## A search over biaxial strain in its plane for the wanted minimum direct gap of In2TeSe (single layer)

Which biaxial strain in its plane brings the minimum direct gap of In2TeSe (single layer) to 1.38 eV? We accept anything within 0.01 eV. To find out, we run LDA in CP2K. The catch is that runs exist for -1, 0, +1 and +2 % and for nothing in between.

We start at 0 %. The result is 1.47 eV.
We are above the target. To learn which way to move, we run at +2 %. The result is 1.38 eV.
This is close enough to 1.38 eV. We are done, after two runs.